Density of CoAg (R-3m) as a function of pressure

Calculations with EAM in LAMMPS 22 Jul 2025 are used to find the pressure that brings the density of CoAg (R-3m) to 9.939 g/cm³ within 0.020 g/cm³. Calculations are available only at the following settings: 0, 2, 4, 6 and 8 GPa.

A first calculation at 2 GPa yields 9.810 g/cm³. With the result too low, the next setting is chosen on the side indicated by physics: pressure raises the density. The run at 4 GPa returns 9.930 g/cm³. This meets the tolerance, and the search is complete after two runs.